## Searching among crystals of two elements for a chosen minimum direct gap

To find which of 10 crystals of two elements reaches a minimum direct gap of 1.702 eV within 0.100 eV, candidates are calculated in turn with LDA in SIESTA. All crystals were first relaxed with r2SCAN+D3(BJ), and the calculations were then performed on the relaxed structures. The following table lists the candidates together with their known mean atomic mass.

```
candidate	structure	mean atomic mass (u)
InSe	P6_3/mmc	97
In2Se3	Pnma	93
InTe	P6_3/mmc	121
GaSe	R3m	74
RuO4	C2/c	33
HC	Pbca	7
V2O5	P2_1/m	26
C5F4	P2_1/c	15
GeS2	Ibam	46
InSe	C2/m	97
```

Previous work on crystals of two elements indicates that a higher mean atomic mass usually accompanies a smaller minimum direct gap. This relation helps decide which candidate to try next.

We begin with InTe, for which the calculation gives 0.213 eV.

As the result falls short of the target, we turn to a crystal with a lower mean atomic mass, namely GaSe (74 u), which yields 0.808 eV.

To raise the value toward the target, we move to a lower mean atomic mass with RuO4, whose mean atomic mass is 33 u. Its result is 2.369 eV.

A straight line through the last two results puts the target at a mean atomic mass of about 51 u. Of the candidates left, GeS2 (46 u) comes nearest, and it gave 1.762 eV.

The result falls within the tolerance, so this crystal is the one sought, found after four runs.